Using SevenNet with SevenNet-0, we search for the biaxial strain in the (0001) plane at which the mean nearest-neighbour distance of Li2ZrTeO6 (R3) equals 1.9878 Å to within 0.0010 Å. We are restricted here to a fixed set of settings, namely -1.6, -0.8, 0, +0.8 and +1.6 %.

A first run at 0 % gives a value of 1.9777 Å.

The result is too low. Physics helps with the next choice here: stretching a crystal usually moves its atoms apart. Following this, we move to +1.6 %, which gives 1.9909 Å.

The results at 0 % and +1.6 % bracket the target. A run at +0.8 %, in between, gives 1.9842 Å.

Between +0.8 % and +1.6 % there is no further setting to try, and the target of 1.9878 Å sits between their results without either one being close enough. We therefore report +1.6 %, whose result of 1.9909 Å is the closer one. If the value changed linearly between the two, the target would be reached at about +1.23 %.